## Choosing the share of As replaced by P that gives Ga4InAs5 (I-4) its target formation energy

Find the share of As replaced by P that brings the formation energy of Ga4InAs5 (I-4) to -0.257 eV/atom within 0.005 eV/atom. Calculations use PET-OMat-S+D3(BJ) in UPET 0.3.1. We may carry out runs at 0, 20, 60, 80 and 100 % and at no intermediate or additional settings.

At 20 % the result is -0.276 eV/atom.

The result is too low. To find the direction a second run is needed: at 80 % it gives -0.335 eV/atom.

Linearly, the target would lie at about 1 %. The closest setting available is 0 %. It gives -0.259 eV/atom.

The result agrees with the target of -0.257 eV/atom within the tolerance, so no further runs are needed.